This section looks for a longitudinal speed of sound of 4.566 km/s among 8 crystals with the bcc structure, with a tolerance of 0.090 km/s. Calculations use PET-MAD-S 1.6 in UPET and are done one by one. The table below lists the mean nearest-neighbour distance of each candidate from earlier calculations.

```
candidate	mean nearest-neighbour distance (Å)
Sb	3.2665
Mo	2.7385
W	2.7458
Nb	2.8714
Ta	2.8662
V	2.5963
Ba	4.3411
Cr	2.4588
```

Earlier data on crystals with the bcc structure show a trend. A larger mean nearest-neighbour distance mostly comes with a lower longitudinal speed of sound. The search begins with Mo. The calculated longitudinal speed of sound is 5.547 km/s. To bring the value down, a crystal with a larger mean nearest-neighbour distance is chosen. This is Sb (3.2665 Å), which gives 3.208 km/s. Drawing a straight line through the last two results gives a mean nearest-neighbour distance near 2.9599 Å. Next is Nb, with 2.8714 Å. It gives 3.720 km/s. To bring the value up, a crystal with a smaller mean nearest-neighbour distance is chosen. This is W (2.7458 Å), which gives 4.578 km/s. The result for W, 4.578 km/s, lies within tolerance of the target. The search ends here.